# Choosing the biaxial strain in the (10-10) plane for a set strain normal to the plane in VIr6Re (P-6m2)

Wanted is the biaxial strain in the (10-10) plane at which the strain normal to the plane of VIr6Re (P-6m2) comes to -0.468 %, give or take 0.100 %. The answer comes from calculations with PBE in VASP. Runs are possible only at -1.5, -0.75, +0.75 and +1.5 %.

The first run is at -1.5 % and gives 1.030 %.
So far the value is too high. It is known that a crystal that is stretched in a plane usually gets thinner across it. This points to +0.75 % as the next setting. The result is -0.476 %.
This is within the tolerance of the target. The search ends with two runs in total.
Interpolated between the runs, the setting for exactly -0.468 % is about +0.738 %.